### A search over crystals that contain germanium for a given density

We want to find, among 12 crystals that contain germanium, one with a density of 9.8 g/cm³, give or take 0.2 g/cm³. I calculate the density with PBEsol in GPAW 26.7.0 for one candidate after the other. Here are the candidates with their mean atomic masses, which are known in advance:

| candidate | structure | mean atomic mass (u) |
|---|---|---|
| Ni3PtSiGe3 | Pm | 77 |
| TiGeO4 | F-43m | 31 |
| GeSnC2 | Cm | 54 |
| SiGe2Sn | P3m1 | 73 |
| HfGeSn2N4 | Cm | 68 |
| HfNb3Si2Ge2 | Pm | 82 |
| GeSnO4 | P-42_1m | 43 |
| Zr2SiGe3 | C2 | 71 |
| NiPd2IrGe2 | P-4m2 | 102 |
| PdMoGe | P4/nmm | 92 |
| HfCo6Si2Ge4 | P-6m2 | 68 |
| Ge4TeSe2S | Pmm2 | 76 |

Among crystals that contain germanium, a higher mean atomic mass has mostly gone with a higher density in earlier results. That helped decide which candidate to try.

1. The first calculation, for SiGe2Sn, gave 4.9 g/cm³.
2. Too low, so the search moved to a higher mean atomic mass. The next candidate, NiPd2IrGe2 with 102 u, gave 11.8 g/cm³.
3. A straight line through the last two results puts the target at a mean atomic mass of about 94 u. Of the candidates left, PdMoGe comes nearest, at 92 u, and it gave 9.8 g/cm³.

Since that is close enough to 9.8 g/cm³, this crystal is the one the search was meant to find, and the search ends after three runs.